# Lattice parameter c of ScTaO4 (Pc) as a function of pressure

We sought the pressure at which the lattice parameter c of ScTaO4 (Pc) reaches 5.048 Å within 0.010 Å, using vdW-DF-C09 calculations in SIESTA. Calculations are available only at the following settings: 0, 3, 6 and 12 GPa.

An initial calculation at 0 GPa yields 5.103 Å. Because pressure usually shortens the lattice parameters, a value that is too high indicates on which side the target lies. The next run was therefore made at 6 GPa and yielded 4.995 Å.

A linear estimate from the last two results places the target near 3.1 GPa. At the closest available setting, 3 GPa, we obtain 5.048 Å. The tolerance is thus satisfied, and the search terminates after three runs.